Using SevenNet-0+D3(BJ) in SevenNet 0.13.0, I calculate the Debye temperature of 12 crystals of four elements one at a time until one reaches 529.1 K within 10.0 K.

The table gives the volume per atom of each candidate, taken from earlier calculations.

```
candidate    structure  volume per atom (Å³)
LiLa4GaO8         C2/m                13.353
SiGe3N4O2           P1                13.325
Ti2Si3SnO12         P1                15.395
Sr2HfSnO6         C2/m                13.593
Mg2HfSiO6           R3                10.055
TaNbAl2O8           Cm                11.972
Ba2TaAsO6        Fm-3m                14.433
MgCdHgO3            Cm                15.318
TiSi3Sn2O12         P2                15.073
HfTi2SiO8         Immm                10.301
MgCdGe2As4         I-4                24.895
ZnGa2Se2S2        Cmm2                22.113
```

In earlier results for crystals of four elements, the Debye temperature mostly went down when the volume per atom went up. This guides the search.

I start with Sr2HfSnO6, which gives 445.2 K. Too low, so I move to a smaller volume per atom and pick HfTi2SiO8 (10.301 Å³). The result is 634.1 K. The straight line through the last two results crosses the target at a volume per atom near 12.131 Å³. The nearest candidate still open is TaNbAl2O8, with 11.972 Å³, and its result is 538.0 K. This crystal meets the target, and I end the search.